## Search for a target formation energy among crystals of space group Pmmm

Among 11 crystals of space group Pmmm, I want the one whose formation energy comes to -2.765 eV/atom within 0.100 eV/atom. The formation energy is calculated with PBEsol in Quantum ESPRESSO 7.5, candidate by candidate. I collect the mean nearest-neighbour distance of each candidate from earlier calculations in the table below.

| candidate | mean nearest-neighbour distance (Å) |
|---|---|
| Fe2CoPt | 2.50 |
| HfNb2WO8 | 2.01 |
| TaNb3O8 | 2.01 |
| Fe2CoNi | 2.47 |
| FeCoNiPd | 2.53 |
| YIn3N4 | 2.33 |
| Ta3Nb5 | 2.82 |
| Ti2VMoSi4 | 2.51 |
| CsGeI2Br | 3.07 |
| Ni3Pd2Pt3 | 2.61 |
| Zr2SiSnO8 | 1.96 |

My choice follows earlier results for crystals of space group Pmmm, in which a larger mean nearest-neighbour distance mostly came with a higher formation energy. I start with TaNb3O8: -2.631 eV/atom. Above target, so I go to Zr2SiSnO8, with a smaller mean nearest-neighbour distance of 1.96 Å, and get -2.702 eV/atom. This is the crystal sought. Search finished after two runs.